The task is to find, among 12 crystals of space group R32, one whose mean nearest-neighbour distance is 2.16 Å, within 0.05 Å. Candidates are calculated one after another with PET-MAD-S 1.6 in UPET. Below, each candidate appears with its mean atomic mass, which is already known.

```
candidate	mean atomic mass (u)
Na2NbNO6	25
TaNb5C6	60
W3P2N	105
TaRu11	108
In5Sn	115
GaInS3	56
InAg5	109
TaV2N3	54
Ba3Al3SiGe2	74
Lu2Mg	125
LaLuAl2O6	46
VMo2N3	47
```

The choice is guided by earlier results for crystals of space group R32, where a higher mean atomic mass mostly went along with a larger mean nearest-neighbour distance.

1. The calculation for Ba3Al3SiGe2, our first candidate, gives a mean nearest-neighbour distance of 2.86 Å.
2. The value is above the target. A lower mean atomic mass is therefore sought, and Na2NbNO6 (25 u) is calculated next, giving 1.67 Å.
3. A linear estimate based on the last two results gives a mean atomic mass of about 45 u. The closest remaining candidate, LaLuAl2O6 with 46 u, gives 1.98 Å.
4. The result is below the target, which points to a crystal with a higher mean atomic mass. For TaNb5C6, with a mean atomic mass of 60 u, the value obtained is 2.12 Å.

With 2.12 Å, TaNb5C6 is close enough to 2.16 Å, and the search ends after four runs.